Using PBEsol in VASP, I searched for the share of Hf replaced by Ti at which Hf4ZnAu (C2/m) has a lattice parameter b of 3.046 Å, to within 0.008 Å. The available runs cover 0, 25, 50, 75 and 100 % and nothing in between.

The run at 25 % comes out at 3.155 Å. The result lies above the target. I do not yet know which way to go, so I try 75 %, which gives 3.062 Å. Since the last step fell short, I continue to 100 % and get 3.022 Å. The search ends without a match. The target, 3.046 Å, falls between the results for the neighbouring settings 75 % and 100 %, and neither of them is close enough. I list 75 % as the nearest, with 3.062 Å. Interpolating linearly between the two, I would expect the target at about 85 %.